Target: a lattice parameter c of 11.7688 Å ± 0.0200 Å for In2CdGeO6 (P-6m2). Runs with LDA in VASP vary the pressure until the target is met. Runs are possible only at 0, 2.5, 5, 7.5 and 10 GPa.

A run at 0 GPa opens the search with 12.2138 Å. With the value too high, the search turns to 2.5 GPa, because pressure usually shortens the lattice parameters. The run gives 12.0747 Å.

A linear estimate places the target at about 8.0 GPa. Since 7.5 GPa is the nearest available setting, the next run uses it and gives 11.8527 Å. A straight line through the last two runs reaches the target near 9.4 GPa. The nearest available setting is 10 GPa, which gives 11.7566 Å. The value falls within the tolerance. No further run is needed.